We sought, among 10 films with (110) faces, a crystal with a work function of 4.921 eV, within 0.030 eV. The work function was calculated for one candidate at a time with PBEsol in GPAW 26.7.0. Earlier calculations provide the mean nearest-neighbour distance for every candidate. These values are collected in the following table.

| candidate | crystal structure | film | mean nearest-neighbour distance (Å) |
|---|---|---|---|
| TiGa(110) | P4/mmm | 3.9 Å | 2.7670 |
| Al4Co3Ru(110) | P4/mmm | 6.1 Å | 2.4433 |
| GaFe2Co3(110) | P4/mmm | 4.0 Å | 2.3460 |
| ZnAl2GaPd2(110) | – | 8 Å, Ga at the surface | 2.4887 |
| MnNi2Sb(110) | Heusler | 8.4 Å | 2.4985 |
| In3Cu2Au(110) | – | 8 Å, Cu at the surface | 2.8250 |
| TaAl(110) | P4/mmm | 9.9 Å | 2.7826 |
| Zn2PdPt(110) | Cmcm | 10.4 Å | 2.5649 |
| FeRh(110) | CsCl type | 4.2 Å | 2.4998 |
| NiRu2Si2Ge(110) | P4/mmm | 6.3 Å | 2.4476 |

Among films with (110) faces, a larger mean nearest-neighbour distance has in earlier results mostly gone with a smaller work function. The selection of candidates was guided accordingly. The first calculation, for FeRh(110), yields a work function of 4.853 eV. Since the result is too low, a candidate with a smaller mean nearest-neighbour distance was selected, namely NiRu2Si2Ge(110) (2.4476 Å), which gives 4.907 eV. This crystal meets the requirement, and no further candidates were examined.